At which share of P replaced by C does the density of states near the Fermi level of TaNbP2 (Pmm2) reach 0.230 states/eV per atom, within 0.020 states/eV per atom? This was determined by PBEsol calculations in SIESTA. Only the following settings can be computed: 0, 62.5, 87.5 and 100 %.

At 100 %, the initial calculation yields 0.740 states/eV per atom.
The value from the first run, taken at an end of the range, was too high. Since the search cannot go further in that direction, it proceeds to 62.5 %, where the value is 0.647 states/eV per atom.
The previous step approached the target without reaching it. A run further along, at 0 %, gives 0.242 states/eV per atom.
This agrees with the target of 0.230 states/eV per atom within the tolerance, and the search ends after three runs.